A target mean nearest-neighbour distance among crystals that contain phosphorus

The aim is to find, among 12 crystals that contain phosphorus, a crystal whose mean nearest-neighbour distance is 2.8726 Å within 0.0300 Å. Each candidate is calculated in turn with PET-MAD-S 1.6 in UPET.

Known for all candidates is the mean atomic mass, listed here:

| candidate | structure | mean atomic mass (u) |
|---|---|---|
| K4AgAuP2 | Cm | 65.4 |
| Al3In4P7 | R3m | 54.1 |
| SrSbP | P4/nmm | 80.1 |
| In2B2PN3 | Cm | 40.5 |
| BP | rock salt | 20.9 |
| Li2PbSbP | P4mm | 74.8 |
| Ga7As3P4 | R3 | 59.8 |
| In6SbAsP4 | C2 | 84.1 |
| AgPN2 | I-42d | 41.7 |
| Al4Ga2AsP5 | Cm | 39.8 |
| MgRuP2 | R3m | 46.8 |
| Al2GaInP4 | P-4m2 | 45.3 |

For crystals that contain phosphorus, earlier results show that the mean nearest-neighbour distance is mostly larger when the mean atomic mass is higher, so the next candidate is chosen with that in mind.

First up is BP, with a result of 2.1290 Å. Too low, so the search moves to a higher mean atomic mass. K4AgAuP2, at 65.4 u, gives 2.8713 Å. Its result matches the target of 2.8726 Å within the tolerance, and the search stops after two runs.